**Which strain along [001] under uniaxial stress gives Fe2Ni9Pt (Cmmm) the density we want**

Using EAM in LAMMPS 22 Jul 2025, we look for the strain along [001] under uniaxial stress at which Fe2Ni9Pt (Cmmm) reaches a density of 10.41 g/cm³, allowing 0.01 g/cm³ either way. Only a fixed set of settings is available for runs, namely -1.5, 0, +1.5 and +3 %.

We start at -1.5 % and get 10.43 g/cm³. We know that stretching a crystal usually lowers its density. With the current value too high, that points toward +1.5 %, which comes out at 10.37 g/cm³. From a straight line through the last two points, the target should be at roughly -0.5 %. At 0 %, the nearest setting, we get 10.40 g/cm³. This is close enough to the target of 10.41 g/cm³, which ends the search after three runs.